The mean nearest-neighbour distance of Al2GaIn3Sb6 (P-4m2) depends on the biaxial strain in the (001) plane. We look for the biaxial strain in the (001) plane at which it equals 2.722 Å, within 0.002 Å. All runs use PBEsol in VASP. Only the settings -2, -1, 0, +1 and +2 % are available for the calculations.

Start with a run at 0 %. This gives 2.712 Å. The value so far is too low. We know that stretching a crystal usually moves its atoms apart. This tells us which side to search. The next setting is +2 %, and it gives 2.730 Å.

A linear estimate from the last two runs gives about +1.1 %. The nearest setting we can use is +1 %. There the value is 2.721 Å. The tolerance is met. The search took three runs.